### Finding the biaxial strain in the (010) plane at which Ni3PtSi4 (Pm) reaches a set mean nearest-neighbour distance

Sought is the biaxial strain in the (010) plane that brings the mean nearest-neighbour distance of Ni3PtSi4 (Pm) to 2.316 Å, to within 0.001 Å, as calculated with MACE-MPA-0 in MACE. Runs can be done only at -1.2, 0, +1.2 and +2.4 %.

Run one is made at 0 % and gives 2.319 Å. So far the result is too high, and stretching a crystal usually moves its atoms apart. This points to -1.2 % as the next setting. It gives 2.316 Å. That result is close enough to the target of 2.316 Å, and the search stops after two runs.